Calculations with LDA in CP2K 2026.2 were run for BN (P-6m2) to find the strain along [11-20] under uniaxial stress giving a volume per atom of 8.73 Å³, within 0.02 Å³. Runs were limited to -3, -1.5, 0, +1.5 and +3 %, and the answer was sought among these settings only.

Starting at +1.5 %, the calculation returned 8.82 Å³. The value at that point was too high. Since stretching a crystal usually gives it more volume, the next run used 0 %, which gave 8.72 Å³. This was close enough to the target, and we stopped the search at that point.